Here the biaxial strain in the (001) plane serves as the setting to be tuned. The goal is a mean nearest-neighbour distance of 2.5029 Å for TiNbSi4 (C2/m), within 0.0005 Å, as calculated with PET-OMat-S in UPET. Only the settings -0.75, 0, +0.75 and +1.5 % are accessible in the calculations.

The first run, at +1.5 %, gives 2.5122 Å. The last result was too high. The correction follows from the fact that stretching a crystal usually moves its atoms apart. The next run was made at +0.75 %. This gave 2.5085 Å. The change was in the right direction but insufficient. The search continues at 0 %, which yields 2.5053 Å. Following a straight line through the two latest results, the target should lie near -0.56 %. The run is made at -0.75 % and yields 2.5031 Å. This value is within the tolerance. The search ends after four runs.